Searching over biaxial strain in the (001) plane for a target volume per atom in Ga3AsPN (Cm)

Using PBEsol in VASP, I searched for the biaxial strain in the (001) plane that brings the volume per atom of Ga3AsPN (Cm) to 17.40 Å³, within 0.02 Å³. The settings are limited to -0.5, 0, +0.5 and +1 %, so any run has to use one of them.

At 0 %, the first run gave 17.49 Å³.

The current value is too high. Stretching a crystal usually gives it more volume, so I chose −0.5 % as the next setting. It gave 17.39 Å³. Since this lies within the tolerance, no further runs were needed. The search took two runs in total.